Question for this entry: at which biaxial strain in the (100) plane does the maximum atomic spin moment of Mn2AlSb (P2_1) come to 2.417 μB (within 0.007 μB)? I answer it with PBE runs in the unnamed code. Runs are possible at -1.6, -0.8, 0, +0.8 and +1.6 % and at no other setting.

The first run, at -1.6 %, gives 2.283 μB. My starting point was already at the end of the range, and the result there was too low. That leaves only one direction to go, so the next run was -0.8 %, which gave 2.313 μB.

The linear estimate from the last two runs is about +1.97 %. I used +1.6 %, the closest setting, and got 2.416 μB. Good enough: the result is within tolerance, and I made three runs in total.

The table below collects the runs from this entry in the order I ran them.

```
strain (%),max. spin moment of an atom (μB)
-1.6,2.283
-0.8,2.313
1.6,2.416
```